For Na4TeO5 (P-1), the band gap should come to 2.276 eV, within 0.030 eV, and the task is to find the pressure that does this. Calculations are made with PBEsol+D3(BJ) in GPAW 26.7.0. Before these calculations, all structures were relaxed with PBE. The calculations can be set up at 0, 4, 8, 12 and 16 GPa, and at no other settings.

At 0 GPa the result is 1.910 eV. Only one direction is open now. The first run used the setting at the edge of the range and fell short, so the next run uses 4 GPa. Its result is 2.119 eV.

From the last two runs, a linear estimate gives 7.0 GPa. The closest setting available is 8 GPa, and it gives 2.297 eV. That is close enough to the target of 2.276 eV, and the search stops after three runs.